### Finding the pressure that gives ZnCu2GeSe4 (I-42m) a chosen lattice parameter c

At which pressure does the lattice parameter c of ZnCu2GeSe4 (I-42m) reach 11.074 Å, within 0.005 Å? This section answers the question with PET-OMAD-S calculations in UPET 0.3.1. Calculations are available at 0, 0.5, 1 and 2 GPa and at no other settings.

The search begins with a run at 0 GPa, which gives 11.102 Å. We know that pressure usually shortens the lattice parameters. With the current value too high, this points to 0.5 GPa as the next setting, which gives 11.075 Å. That meets the target: at 0.5 GPa, the value is 11.075 Å.